This section looks for the biaxial strain in the (0001) plane that gives VC (WC type) an in-plane stress of 10.4 GPa, allowing a tolerance of 1.0 GPa. The calculations were carried out with LDA in Quantum ESPRESSO 7.5. Because the available runs cover just -2, -1, +1 and +2 %, the question can only be answered to the resolution of these settings.

The first run, at −2 %, gives −13.0 GPa.

It is known that more stretching needs more tensile stress. As the result up to this point was too low, this pointed towards +1 %, which gave 5.7 GPa.

The last two runs, joined by a straight line, point to about +1.8 %. At +2 %, the closest setting to that, the value is 11.1 GPa.

This is close enough to 10.4 GPa to meet the tolerance, and so the search ended.